Finding the strain along [010] under uniaxial stress that gives TaMoS4 (C2/m) the wanted volume per atom

Let's find which strain along [010] under uniaxial stress brings the volume per atom of TaMoS4 (C2/m) to 18.36 Å³, within 0.03 Å³. The calculations use PBE+D3(BJ) in VASP 6.6.1. The set of possible runs is limited to -1.5, 0, +1.5 and +3 %.

The first run, at 0 %, gives 18.00 Å³.

The value so far is too low. We know that stretching a crystal usually gives it more volume, so the next setting should lie on the side that corrects this. That points to +1.5 %, which gives 18.18 Å³.

Using a straight line through the two latest runs, we'd expect the target at about +3.0 %. We run the nearest setting, +3 %, and get 18.35 Å³.

That meets the target of 18.36 Å³ within the tolerance. The search took three runs in total.

Putting it all together, this table shows each run in the sequence we did them.

| strain (%) | volume per atom (Å³) |
|---|---|
| 0 | 18.00 |
| 1.5 | 18.18 |
| 3 | 18.35 |